The question here is which of 8 crystals that contain selenium has a density of 5.7 g/cm³, within 0.1 g/cm³. The density was calculated with r2SCAN+D3(BJ)-ATM in the unnamed code, for one candidate at a time.

The table below lists the mean atomic mass of each candidate, which is already known.

| candidate | structure | mean atomic mass (u) |
|---|---|---|
| Ga2CuPSeS | C222_1 | 57.5 |
| WSeS | P6_3mc | 98.3 |
| InCuSe2 | P-4m2 | 84.1 |
| LaSe | rock salt | 108.9 |
| InSe | rock salt | 96.9 |
| TaNbSe5 | P1 | 95.5 |
| Cd4SeS3 | P3m1 | 78.1 |
| In2Cu2SeS3 | C2 | 66.5 |

For crystals that contain selenium, earlier results indicate that the density is mostly higher where the mean atomic mass is higher. The choice of candidates follows this trend. We started with WSeS, which gives 8.4 g/cm³. The value lies above the target. A crystal with a lower mean atomic mass is therefore next: In2Cu2SeS3, whose mean atomic mass is 66.5 u. It gives 5.1 g/cm³. The linear estimate based on the last two results is a mean atomic mass of about 72.3 u. We therefore calculated Cd4SeS3, whose mean atomic mass of 78.1 u is the closest among those left, and obtained 5.0 g/cm³. Here the rule of thumb does not hold: Cd4SeS3 moves the result away from the target. Other factors besides the mean atomic mass evidently matter, and the search continues. Since the result is too low, we moved to a higher mean atomic mass and calculated InCuSe2 (84.1 u), obtaining 5.8 g/cm³. The search is complete: this is the crystal being looked for.